The question here is which of 9 crystals of space group R3 has a minimum direct gap of 1.22 eV, within 0.09 eV. The minimum direct gap was calculated with PBE in GPAW 26.7.0, for one candidate at a time. We did not relax the structures again. They had already been relaxed with PBEsol.

Before the search, the mean atomic mass of each candidate was already available. It is listed below.

```
candidate     mean atomic mass (u)
Sc2Ga3In3O12                  41.8
LiPb2BiO6                     72.6
AlGa5As4P2                    61.4
TiWH2O6                       33.0
ScAl2InO6                     31.0
HfZn2GeO6                     47.8
Al3InO6                       29.2
Ga5InN6                       45.6
Li2TiMoO6                     25.4
```

The choice is guided by earlier results for crystals of space group R3: those with a higher mean atomic mass mostly have a smaller minimum direct gap.

A first calculation for Li2TiMoO6 gives 3.18 eV. The value lies above the target. A crystal with a higher mean atomic mass is therefore next: HfZn2GeO6, whose mean atomic mass is 47.8 u. It gives 3.13 eV. Since the result is too high, we moved to a higher mean atomic mass and calculated LiPb2BiO6 (72.6 u), obtaining 1.24 eV. The search is complete: this is the crystal being looked for.